We search for the biaxial strain in the (001) plane that brings the band gap of Al2GaSb2As (Imm2) to 0.413 eV. The tolerance is 0.004 eV. All runs use PW91 in VASP 6.6.1. Calculations can be done for 0, +0.5, +1 and +1.5 % and for no other setting.

The first run, at 0 %, gives 0.426 eV. The first run at an extreme setting gave a value that was too high. This leaves settings on one side only. We therefore try +1 %. The result is 0.398 eV. By a linear estimate, the target lies at about +0.46 %. The next run is at +0.5 %, the nearest available setting. It yields 0.412 eV. This result meets the target. The search stops after three runs.